A search of crystals that contain cadmium for a prescribed minimum direct gap

The target is a minimum direct gap of 1.29 eV, with a tolerance of 0.07 eV, and the candidates are 12 crystals that contain cadmium. Their minimum direct gap is calculated individually with GLLB-SC in GPAW 26.7.0. The structures used here are those obtained earlier by relaxation with r2SCAN.

The table below gives the known mean atomic mass of every candidate.

```
candidate	structure	mean atomic mass (u)
ZnCd5Se6	P3m1	92
Zn2Cd2Se3S	Pm	78
Cd4Te3Se	I-42m	114
ZnCdHgS3	Cm	79
Zn2CdSe3	P3m1	80
CdPbSe2	P3m1	119
ZnCdSe2	Pmc2_1	84
ZnCd3S4	P3m1	66
In2CdS4	I-4	67
Li2CdGeS4	Pmn2_1	41
CdSnO3	Pnma	56
ZnCd5Te6	P3m1	116
```

Earlier results for crystals that contain cadmium show that those with a higher mean atomic mass mostly have a smaller minimum direct gap. This guides the choice of the next candidate.

The first candidate is ZnCdSe2, whose minimum direct gap comes out as 1.71 eV.

The value lies above the target. Choosing a higher mean atomic mass, the next candidate is Cd4Te3Se at 114 u, giving 1.28 eV.

The crystal thus meets the target of 1.29 eV, and no further candidate is examined.